Target minimum direct gap among crystals of space group P1

Which of 8 crystals of space group P1 has a minimum direct gap of 0.6 eV, within 0.1 eV? Candidates are calculated one at a time with PBEsol in the unnamed code.

Known mean atomic mass for all candidates:

| candidate | mean atomic mass (u) |
|---|---|
| Si3GeO8 | 23.7 |
| Si3GeSeN4O | 30.8 |
| ZnBe2Cd3Se6 | 74.5 |
| Zn2HgS3 | 71.3 |
| SiGeSn2O8 | 38.8 |
| Zn2HgTe3 | 119.0 |
| Ga3In2AsN4 | 57.0 |
| Na2H6SeSO10 | 16.2 |

For crystals of space group P1, the minimum direct gap is mostly smaller where the mean atomic mass is higher, according to earlier results. The next candidate is chosen on this basis.

1. Run 1: SiGeSn2O8, giving 2.6 eV.
2. Too high. A candidate with a higher mean atomic mass is next, ZnBe2Cd3Se6 (74.5 u), which gives 1.3 eV.
3. Next, with a higher mean atomic mass: Zn2HgTe3 (119.0 u), giving 0.3 eV.

The search ended without a match. Based on the results so far and the search rule, the wanted crystal should have a mean atomic mass between 74.5 u and 119.0 u, but no untried candidate falls in that range. The closest result was that of Zn2HgTe3, at 0.3 eV.